At what pressure does CuAgSn (I4mm) reach a mean nearest-neighbour distance of 2.772 Å, to within 0.005 Å? To find out, we run PET-OMat-S calculations in UPET at several settings. You can choose from 0, 4, 8 and 16 GPa. Other settings cannot be run.

The first run, at 0 GPa, gives 2.796 Å. The current result is too high. It is known that pressure usually brings the atoms closer together, so the search continues with 8 GPa. This gives 2.740 Å.

Going by a straight line through the two latest results, the target should be at roughly 3.4 GPa. So we take 4 GPa, the nearest available, and obtain 2.769 Å. Since the value is within the tolerance, the workflow stops at this point.